The electron affinity of films with (110) faces and a search for a target value

There are 8 films with (110) faces to choose from, and the one wanted has an electron affinity of 1.5 eV, to within 0.1 eV. Its electron affinity is found by calculations with HSEsol in VASP, done for one candidate after another. Before these calculations, the crystal structures were relaxed with PBEsol, which is another method.

The following table shows the band gap of the candidates, which is known from earlier calculations.

| candidate | crystal structure | film | band gap (eV) |
|---|---|---|---|
| ScInN2(110) | P4/mmm | 9.1 Å | 0.94 |
| ScAlN2(110) | P4/mmm | 6.4 Å | 2.35 |
| MgZn2O3(110) | – | 9 Å, Mg at the surface | 2.33 |
| GaCuSe2(110) | I-42d | 5.9 Å | 1.39 |
| Pb2SeS(110) | P4/mmm | 12.0 Å | 1.38 |
| CsKSe(110) | half-Heusler | 14.2 Å | 2.43 |
| In3As2P(110) | C222_1 | 17.1 Å | 1.40 |
| AgBr(110) | – | 14 Å, Ag at the surface | 1.92 |

For films with (110) faces, previous calculations suggest that a larger band gap usually goes together with a smaller value of the electron affinity. The search made use of this trend.

GaCuSe2(110) is calculated first, with a result of 4.7 eV.

Since the result is above the target, a crystal with a larger band gap is chosen next. This is CsKSe(110), whose band gap is 2.43 eV, and it gives 1.5 eV.

This is within the tolerance of the target, so this crystal is the one that was looked for.